### Picking a crystal by minimum direct gap from films that contain iodine

I look among 12 films that contain iodine for one with a minimum direct gap of 4.4 eV, to within 0.1 eV. Each candidate is calculated in turn with r2SCAN in VASP 6.6.1. From earlier calculations I already have the mean nearest-neighbour distance of each candidate:

```
candidate,crystal structure,film,mean nearest-neighbour distance (Å)
CsICl2(10-10),R-3m,3.6 Å,2.753
CsI3(001),Pnma,5.2 Å,3.162
Rb2PtI6(111),Fm-3m,6.4 Å,2.936
CsI(001),rock salt,7.8 Å,3.836
Cs2PtI6(111),Fm-3m,6.5 Å,2.977
BiSI(010),Pnma,6.3 Å,2.703
Au4IN(100),I-4m2,7.2 Å,2.174
CsTlICl(110),P4mm,6.8 Å,3.117
BiSeI(010),Pnma,6.3 Å,2.783
Cs2IBr(110),P4/mmm,6.2 Å,3.707
Cs2PdI6(100),I4/mmm,13.8 Å,2.978
RbKIBr(110),P4/mmm,13.8 Å,3.463
```

I go by a trend from earlier results for films that contain iodine: the ones with a larger mean nearest-neighbour distance mostly also have a larger minimum direct gap.

I begin with CsI(001) and get 4.6 eV.

The result is too high. Next is Cs2IBr(110), with a mean nearest-neighbour distance of 3.707 Å, which is smaller. It gives 4.4 eV.

That is the one. I stop here.